The question is which of 12 crystals of space group P4/mmm has a c-axis phonon-limited resistivity at 300 K of 38.2 μΩ cm within 2.0 μΩ cm. To answer it, we calculate the c-axis phonon-limited resistivity at 300 K with PBEsol in the unnamed code, taking the candidates one by one.

The following table summarises the Drude plasma energy for all candidates, as obtained in earlier calculations.

| candidate | Drude plasma energy (eV) |
|---|---|
| NbMoSi4 | 3.641 |
| TiAlW2 | 4.991 |
| Al5Ag | 9.685 |
| HfNbSi2 | 4.410 |
| ZnNiCu2 | 5.877 |
| AlCo2W | 4.731 |
| NbWSi4 | 3.742 |
| TiGa2Ag | 4.550 |
| NiIr3 | 7.538 |
| AlNiCu2 | 6.436 |
| Ti3AlRu2 | 2.797 |
| Al3Ni2Ru | 5.237 |

Since earlier results for crystals of space group P4/mmm mostly pair a higher Drude plasma energy with a lower c-axis phonon-limited resistivity at 300 K, we can use the Drude plasma energy to steer the search among these candidates.

1. For the first candidate, NbMoSi4, the c-axis phonon-limited resistivity at 300 K comes to 40.8 μΩ cm.
2. As the last result is too high, we pick NbWSi4, whose Drude plasma energy of 3.742 eV is higher, and find 39.3 μΩ cm.

With this result inside the tolerance, we have found the crystal we were looking for.